## Finding a target Young's modulus among crystals of three elements

Which of these 9 crystals of three elements has a Young's modulus of 49.36 GPa, to within 10.00 GPa? We find out by calculating candidates one after another with MACE-MPA-0 in MACE.

The volume per atom for each candidate is already known from earlier calculations:

| candidate | volume per atom (Å³) |
|---|---|
| In5SbAs4 (R3m) | 31.00 |
| B12SbP (R3m) | 9.80 |
| MgAl2N2 (R-3m) | 11.24 |
| Hf4CoCu (C2/m) | 18.28 |
| MgZn4O5 (I-4m2) | 12.38 |
| AlGa2As3 (Imm2) | 23.55 |
| SrMgB8 (Pmn2_1) | 9.96 |
| CrMo2N3 (R-3) | 9.45 |
| TiNbN2 (C2/m) | 10.20 |

Earlier work on crystals of three elements gives a useful rule of thumb: larger volume per atom, mostly lower Young's modulus. That is what steers the next pick. First up is Hf4CoCu, with a Young's modulus of 137.33 GPa. Too high. Next is AlGa2As3, whose volume per atom is larger at 23.55 Å³, and it gives 88.21 GPa. That is too high, so we move to a crystal with a larger volume per atom: In5SbAs4, at 31.00 Å³. It gives 49.71 GPa. This crystal fits the requirement, which wraps up the search after three runs.